For TaW2MoN4 (Amm2), which share of N replaced by C gives a lattice parameter b of 5.7454 Å, within 0.0020 Å? We answer this with calculations in Quantum ESPRESSO 7.5, using PBEsol. Calculations can be run only at the following settings: 0, 8.33, 12.5 and 25 %.

The first run, at 25 %, gives 5.7686 Å. With the first setting already at the limit of the range and its result too high, every remaining candidate lies on one side. Next in line is 8.33 %, with a result of 5.7422 Å. The target lies between the results at 8.33 % and at 25 %, so the next run is at 12.5 %, between the two. It gives 5.7466 Å. Since this is close enough to 5.7454 Å, the search ends at this point.